## Search among crystals of space group R-3m for a target formation energy

The task is to find which of 15 crystals of space group R-3m has a formation energy of -0.62 eV/atom, within 0.07 eV/atom. The formation energy is calculated for one candidate at a time, with PBE in ABINIT.

For every candidate, the mean atomic mass is already known. It is given in the table below.

```
candidate   mean atomic mass (u)
Na2MgMn3O8                 25.94
LiInO2                     38.44
GeSb2Te4                  118.08
KLi6BiO6                   27.55
BaAu4Bi2                  191.88
Ru3Mo2                     99.02
TaAl2B6                    33.31
TiCr3N                     43.57
Li6AgBiO6                  32.46
Ti2Ge                      56.12
Nb3N2                      61.35
HgPb3Se4                  142.26
YInN2                      57.94
CaZrSb2                    93.71
Ag4TeS                     98.52
```

The choice of candidates is guided by earlier results. For crystals of space group R-3m, those with a higher mean atomic mass mostly have a higher formation energy. The search starts with CaZrSb2. The result is -0.81 eV/atom. This result is too low. A crystal with a higher mean atomic mass is therefore next. This is Ru3Mo2, with a mean atomic mass of 99.02 u. It gives 0.14 eV/atom. This result is too high. A crystal with a lower mean atomic mass is therefore next. This is Ag4TeS, with a mean atomic mass of 98.52 u. It gives 0.01 eV/atom. This search found no crystal that meets the target of -0.62 eV/atom. After three runs, the expected mean atomic mass lies between 93.71 u and 98.52 u. None of the candidates not yet tried has a value there. The closest result came from CaZrSb2, at -0.81 eV/atom.